**Ti2Ag (I4/mmm): strain along [110] under uniaxial stress required for a specified density of states near the Fermi level**

Target: a density of states near the Fermi level of 0.682 states/eV per atom for Ti2Ag (I4/mmm), within 0.005 states/eV per atom. Setting varied: strain along [110] under uniaxial stress. Each run is calculated with LDA in VASP. Runs are available only at the following settings: -1.5, 0, +1.5 and +3 %.

The initial run is made at 0 % and gives 0.756 states/eV per atom. This is too high, and one run does not show which way to go. A second run at +3 % gives 0.685 states/eV per atom. The result matches the target 0.682 states/eV per atom within the tolerance, so no further runs are needed.